The question is which pressure brings the minimum direct gap of GeTe (R3m) to 0.333 eV, with a tolerance of 0.010 eV. It is answered with AM05 calculations in VASP. Results can be obtained for 0, 1, 2 and 3 GPa, and for no setting in between or beyond.

Starting at 3 GPa, the result is 0.260 eV.

Starting from an extreme setting gave a value that is too low. That leaves settings on one side only, and the next run, with 2 GPa, gives 0.339 eV.

With this result the target of 0.333 eV is met within the tolerance, after two runs in total.